Goal: among 13 crystals of space group Cm that contain selenium, find one with a minimum direct gap of 0.888 eV within 0.040 eV. Each candidate is calculated in turn with PBE using Quantum ESPRESSO. Already known for every candidate is its mean atomic mass, given here.

\begin{tabular}{lr}
\hline
candidate & mean atomic mass (u) \\
\hline
ZnCd2Se2S & 80.0 \\
LaScTa2Se8 & 98.1 \\
Cd6Te3Se2S & 103.9 \\
ScAlGaInSe6 & 73.0 \\
Zn4TeSeS2 & 66.5 \\
Mg6Se5S & 47.7 \\
SnPb2SeS2 & 112.7 \\
Cd3HgSe2S2 & 95.0 \\
Zn6SnTe6Se & 96.8 \\
MgZn3Se4 & 67.0 \\
Pb6Se5S & 139.2 \\
Cd6Se5S & 91.8 \\
Zn5Te3Se2 & 86.8 \\
\hline
\end{tabular}

For crystals of space group Cm that contain selenium, a higher mean atomic mass has mostly gone with a smaller minimum direct gap in earlier results. The choice is guided by that.

A first calculation, for LaScTa2Se8, returns 0.668 eV. Too low. Turning to a lower mean atomic mass, the next candidate is Cd6Se5S (91.8 u), which gives 0.580 eV. Contrary to the rule of thumb, Cd6Se5S takes the result away from the target, showing that mean atomic mass is not the whole story. Searching continues. With the value too low, ZnCd2Se2S is tried next for its lower mean atomic mass of 80.0 u. Result: 0.763 eV. Linear estimate: a mean atomic mass near 71.9 u. The closest remaining candidate is ScAlGaInSe6 at 73.0 u, which yields 0.632 eV. Against expectation, ScAlGaInSe6 lands further from the target. Clearly mean atomic mass alone does not decide, and the search continues. Since the result falls short of the target, Zn4TeSeS2 follows, with a lower mean atomic mass of 66.5 u, and yields 0.923 eV. This crystal is the one sought, matching 0.888 eV. The search ends after five runs.